**Searching among crystals of three elements for a wanted extinction coefficient at 589 nm**

The question here was which of the 13 crystals of three elements reaches an extinction coefficient at 589 nm of 0.936 to within 0.200. I used PBEsol in VASP and calculated the candidates one after the other. The table below lists the band gap of each candidate, taken from earlier calculations.

| candidate | structure | band gap (eV) |
|---|---|---|
| CaTiO3 | cubic perovskite | 1.857 |
| InCuSe2 | P-4m2 | 0.000 |
| V2Ni5Pd5 | Pmmm | 0.000 |
| VIn3O6 | R3 | 0.000 |
| Ta2Ni5Pd5 | Pmmm | 0.000 |
| Mg4Se3O | Pm-3m | 1.456 |
| Ca3SnO | Pm-3m | 0.000 |
| CaWO4 | I4_1/a | 3.995 |
| Cu2SiSe3 | Cc | 0.310 |
| NbCo2Ag | Pm-3m | 0.000 |
| Li3TaO4 | I-43m | 4.372 |
| GeSnP2 | I-42d | 0.000 |
| SiPb6O8 | F-43m | 2.105 |

My choice was guided by a trend in earlier results for crystals of three elements: those with a larger band gap mostly have a lower extinction coefficient at 589 nm. I began the search with Li3TaO4 and obtained 0.000. Because the result was too low, I looked for a smaller band gap and chose CaWO4 at 3.995 eV. I got 0.000. The value was too low. I therefore picked SiPb6O8, with a smaller band gap of 2.105 eV, and got 0.000. This was too low, so I chose a crystal with a smaller band gap next: Mg4Se3O, whose band gap is 1.456 eV. It gave 0.071. Since the result was below the target, I moved to a smaller band gap and tried Cu2SiSe3 (0.310 eV), which gave 1.014. That meets the target of 0.936 within the tolerance, so this is the crystal I wanted, found after five runs.